The volume per atom of Ti6AlSiC4 (P-6m2) is calculated at several values of pressure with PBE in VASP, until it reaches 12.27 Å³ to within 0.03 Å³. Calculations are available only at 0, 2, 4 and 8 GPa.

A first run at 0 GPa yields 12.42 Å³. At this stage the result is too high. It is known that pressure lowers the volume per atom, so the search moved to 2 GPa, which gave 12.28 Å³. With 12.28 Å³ at 2 GPa, the target of 12.27 Å³ is reached. In total, two runs were made.